A worked example: screening crystals of space group Cmm2 by maximum zone-centre phonon frequency without LO shift

Here we search among 14 crystals of space group Cmm2 for a maximum zone-centre phonon frequency without LO shift of 741 cm⁻¹. A result within 20 cm⁻¹ counts as a match. We calculate the candidates one after another with MACE-MPA-0 in MACE.

Before we begin, it helps to look at the volume per atom of each candidate. The values come from earlier calculations and are shown below.

```
candidate,volume per atom (Å³)
Al4CoCu2Ir,13.0
Al7CoCu4,14.2
SiGePb2O8,11.6
Ta2NbMoC4,11.4
Si5Sn2Pb,26.1
Hf2SiGeO8,10.6
Hf2VRuO8,11.8
Ta2ReW3,16.6
TiSiSn2O8,10.8
ZrTi2Pb3O9,14.8
Al7CoCu4Ir4,13.5
AlGa3P2N2,15.7
ZrSiSn2O8,11.5
Zr2TiTa5Si4,16.9
```

Among crystals of space group Cmm2, a larger volume per atom mostly goes together with a lower maximum zone-centre phonon frequency without LO shift, as earlier results show. This gives us a useful hint for choosing the next candidate.

First we take ZrSiSn2O8, for which the maximum zone-centre phonon frequency without LO shift is 774 cm⁻¹.

To bring the value down, a crystal with a larger volume per atom is needed. Hf2VRuO8, with a volume per atom of 11.8 Å³, gives 695 cm⁻¹.

Too low. So the next pick has a smaller volume per atom. SiGePb2O8, with 11.6 Å³, gives 697 cm⁻¹.

Here the search stops without a result. If we follow the rule that guided it and look at the values gathered so far, the volume per atom we are after should be between 11.5 Å³ and 11.6 Å³. No untried candidate sits inside those bounds. Of all the crystals we computed in three runs, ZrSiSn2O8 came closest, with a value of 774 cm⁻¹.